This search concerned the strain along [0001] under uniaxial stress needed for SiSn2Pb (R3m) to reach a transverse strain of −0.20 %, within 0.04 %. The transverse strain was calculated with r2SCAN, using VASP. Runs were possible at -2, -1, +1 and +2 % and at no intermediate or further settings.

The search began at −2 %, which gave 0.42 %. Because a crystal that is stretched in one direction usually shrinks across it, and the value obtained so far was too high, the appropriate next setting was −1 %. It gave 0.21 %. Drawing a straight line through the last two results placed the target near +1.0 %. The closest setting available was +1 %, and it gave −0.19 %. This met the target within the tolerance, which concluded the search.

All runs described above are listed below in the order in which they were carried out.

| strain (%) | transverse strain (%) |
|---|---|
| −2 | 0.42 |
| −1 | 0.21 |
| 1 | −0.19 |